# Screening crystals of two elements for a required transverse speed of sound

This search covers 14 crystals of two elements. The goal is a transverse speed of sound of 2.6 km/s within 0.1 km/s, and candidates are calculated one after another using PBEsol in VASP. The table below lists the mean nearest-neighbour distance of each candidate, taken from earlier calculations.

```
candidate             mean nearest-neighbour distance (Å)
TiZn3 (Cu3Au type)                                 2.7269
Mg2Ge (antifluorite)                               2.7538
Co2Mo (P6_3/mmc)                                   2.4172
Al2Cu (P-3m1)                                      2.5450
TiF2 (fluorite)                                    2.2073
FeP2 (Pnnm)                                        2.2151
Si3Sn (Fmm2)                                       2.4147
CuRh3 (P-6m2)                                      2.6264
WMo (CsCl type)                                    2.7218
Nb2Mo3 (I4/mmm)                                    2.7382
Al2Co (CdI2 type)                                  2.4284
TiMo3 (P2/m)                                       2.6662
ZnPt (P4/mmm)                                      2.6528
LaAs (rock salt)                                   3.0553
```

We rely on a trend seen earlier for crystals of two elements: where the mean nearest-neighbour distance is larger, the transverse speed of sound is mostly lower. This helps decide which candidate comes next.

Starting with FeP2, we obtain 5.6 km/s. Since the value is too high, the next choice is LaAs, whose mean nearest-neighbour distance of 3.0553 Å is larger. It yields 2.6 km/s. This crystal meets the target of 2.6 km/s within the tolerance, so it is the one we were looking for, found after two runs.